## Tuning the minimum direct gap of LaLuSO2 (P3m1) by biaxial strain in the (0001) plane

This run series determines the biaxial strain in the (0001) plane at which the minimum direct gap of LaLuSO2 (P3m1) reaches 5.031 eV, within 0.004 eV. Each run is a PBE0@PBE calculation in GPAW. The crystal structures were relaxed beforehand with PBE. The available settings are limited to -1.5, -0.75, 0, +0.75 and +1.5 %.

A first calculation is made at +0.75 %. It returns 4.987 eV. This value is too low. A single run does not show which direction raises it. A second run is therefore made at -0.75 %. It gives 5.034 eV.

The result matches the target of 5.031 eV within the tolerance. No further runs are needed. From the runs, the setting for exactly 5.031 eV is estimated at about -0.654 % by interpolation.